## Adjusting the share of Pb replaced by Al to reach a required maximum zone-centre vibration frequency of Pb (fcc)

A maximum zone-centre vibration frequency of 56.27 cm⁻¹, within 10.00 cm⁻¹, is targeted for Pb (fcc) by varying the share of Pb replaced by Al. All runs were made in Quantum ESPRESSO with PBE. The available settings are limited to 0, 25, 75 and 100 %.

A first calculation was made at 100 %, giving 315.12 cm⁻¹.

A result that is too high at the edge of the range leaves only one direction open. Accordingly, 75 % was chosen next, giving 191.65 cm⁻¹.

A straight line through the last two runs reaches the target at about 48 %. The nearest available setting is 25 %, which gives 89.61 cm⁻¹.

The linear estimate based on the last two points is about 9 %. Since 0 % is the nearest setting that can be used, it was run next and yields 59.98 cm⁻¹.

With this, the tolerance is satisfied and the search was stopped.